We search 14 crystals of space group P6_3/mmc for a maximum zone-centre phonon frequency without LO shift of 285 cm⁻¹, allowing a tolerance of 20 cm⁻¹. Each candidate is treated individually with UPET 0.3.1 at the PET-MAD-S 1.6 level. Previously calculated values of the bulk modulus are available for all candidates and are reported in the table that follows.

| candidate | bulk modulus (GPa) |
|---|---|
| InCuO2 | 134.04 |
| HfTiSi | 127.39 |
| GaInO3 | 191.56 |
| K2AgAs | 16.80 |
| AlWN2 | 321.13 |
| NbMo2N3 | 299.03 |
| Sc2Ga | 76.99 |
| Ta3Al3C5 | 206.47 |
| HfNbN2 | 249.79 |
| Nb2BP | 191.71 |
| SrPdP | 75.78 |
| MgHfSi | 103.67 |
| Hf4SiC3 | 183.63 |
| HfNb2C | 158.39 |

As earlier results for crystals of space group P6_3/mmc show, candidates whose bulk modulus is higher usually have a maximum zone-centre phonon frequency without LO shift that is higher as well. The search is steered by this trend. The initial candidate, Nb2BP, returns a maximum zone-centre phonon frequency without LO shift of 598 cm⁻¹. The value lies above the target. The next candidate, SrPdP, has a lower bulk modulus of 75.78 GPa and gives 283 cm⁻¹. This identifies the crystal sought, and no further candidates need to be examined.